Among 11 crystals of three elements, one with a mean nearest-neighbour distance within 0.0400 Å of 1.9483 Å is sought. Calculations with AM05 in VASP are run for one candidate at a time. The mean atomic mass is already known for every candidate and is listed below.

| candidate | structure | mean atomic mass (u) |
|---|---|---|
| HgCdTe2 | P-4m2 | 142.1 |
| BeSO4 | I-4 | 17.5 |
| ZrRuAs | P-62m | 89.1 |
| NbMnP2 | P-3m1 | 52.4 |
| RhIrW2 | Pmma | 165.7 |
| KLiSe | P4/nmm | 41.7 |
| Si5Ge6Sn | C2 | 57.9 |
| NbGaO4 | P-4m2 | 37.8 |
| ZrPdGe | half-Heusler | 90.1 |
| TaVO5 | I4mm | 44.6 |
| ScAuSn | half-Heusler | 120.2 |

Among crystals of three elements, a higher mean atomic mass has mostly gone with a larger mean nearest-neighbour distance in earlier results, and the search uses this as a guide.

For BeSO4, the first candidate, the result is 1.4998 Å. With the result too low, Si5Ge6Sn follows, having a higher mean atomic mass of 57.9 u. It gives 2.4225 Å. A straight line through the last two results puts the target at a mean atomic mass of about 37.1 u. Of the remaining candidates, NbGaO4 comes nearest (37.8 u), and it gives 1.9238 Å. Here the search is complete. This is the crystal that matches 1.9483 Å.